## Which share of Se replaced by Te brings the density of InCuSeS (P1) to a set value

The question is which share of Se replaced by Te gives InCuSeS (P1) a density of 5.513 g/cm³, to within 0.010 g/cm³, and it is answered by PBEsol calculations in VASP 6.6.1. Here the available settings are 0, 25, 50, 75 and 100 %, and results exist for no others.

Starting at 100 %, the result is 5.646 g/cm³. We started at one end of the available settings, and the value there is too high. Only the settings on the opposite side can help, so the next run uses 50 % and yields 5.515 g/cm³. The result agrees with 5.513 g/cm³ to within the tolerance, and no further runs are needed.